### Volume per atom of CdPtF6 (R-3) as a function of biaxial strain in the (0001) plane

Task: find the biaxial strain in the (0001) plane at which CdPtF6 (R-3) has a volume per atom of 13.453 Å³, give or take 0.040 Å³. Each run uses PBEsol in GPAW. We can only run the calculations at -2.4, -1.2, 0, +1.2 and +2.4 %.

The first run is at 0 %. It gives 13.777 Å³.

So far the value is too high. Since stretching a crystal usually gives it more volume, the search moves to -2.4 %. The result is 13.437 Å³.

This is within the tolerance, so the search ends.